### Crystals that contain iron: selection by maximum atomic spin moment

Among 12 crystals that contain iron, we look for one with a maximum atomic spin moment of 4.015 μB ± 0.060 μB. Candidates are calculated one by one with r2SCAN in VASP 6.6.1. Table: mean nearest-neighbour distance for each candidate, from earlier calculations.

```json
[
  {"candidate": "Mn2FeNiO6", "structure": "R3", "mean nearest-neighbour distance (Å)": 1.93},
  {"candidate": "Nb2FeCo3", "structure": "P6_3/mmc", "mean nearest-neighbour distance (Å)": 2.50},
  {"candidate": "Ba2TaFeO6", "structure": "P4/mmm", "mean nearest-neighbour distance (Å)": 2.15},
  {"candidate": "FeGePb", "structure": "P4/mbm", "mean nearest-neighbour distance (Å)": 2.63},
  {"candidate": "FePdTe2", "structure": "P-3m1", "mean nearest-neighbour distance (Å)": 2.77},
  {"candidate": "Fe3Co2Ni", "structure": "P4/mmm", "mean nearest-neighbour distance (Å)": 2.45},
  {"candidate": "LiFeSb", "structure": "P4/nmm", "mean nearest-neighbour distance (Å)": 2.71},
  {"candidate": "Sr2LuFeO6", "structure": "Fm-3m", "mean nearest-neighbour distance (Å)": 2.07},
  {"candidate": "YFeO3", "structure": "P6_3/mmc", "mean nearest-neighbour distance (Å)": 2.01},
  {"candidate": "La3Al2FeO9", "structure": "Cmmm", "mean nearest-neighbour distance (Å)": 2.04},
  {"candidate": "Sr2NbFeO6", "structure": "P4/mmm", "mean nearest-neighbour distance (Å)": 2.11},
  {"candidate": "FeNi4Pd2Pt", "structure": "P4mm", "mean nearest-neighbour distance (Å)": 2.52}
]
```

The choice uses a trend from earlier results for crystals that contain iron: where the mean nearest-neighbour distance is larger, the maximum atomic spin moment is mostly smaller.

The search starts with FePdTe2, which gives 3.072 μB. To raise the result, the next crystal has a smaller mean nearest-neighbour distance: Ba2TaFeO6, 2.15 Å, giving 3.988 μB. The search is over: this is the crystal sought. Total: two runs.